**Tuning the volume per atom of Al4SbAsP2 (Pmm2) by pressure**

Exercise: at which pressure does the volume per atom of Al4SbAsP2 (Pmm2) reach 22.44 Å³, within 0.10 Å³? Calculations with PBEsol in VASP 6.6.1 answer this. Runs are possible only at 0, 2, 4 and 8 GPa.

At 0 GPa, the first run gives 23.05 Å³. With the value too high and given that pressure lowers the volume per atom, the search moves to 4 GPa. Result: 21.93 Å³.

The last two runs, joined by a straight line, meet the target at about 2.2 GPa. At 2 GPa, the nearest setting, the result is 22.45 Å³. Close enough to 22.44 Å³, within the tolerance. Done.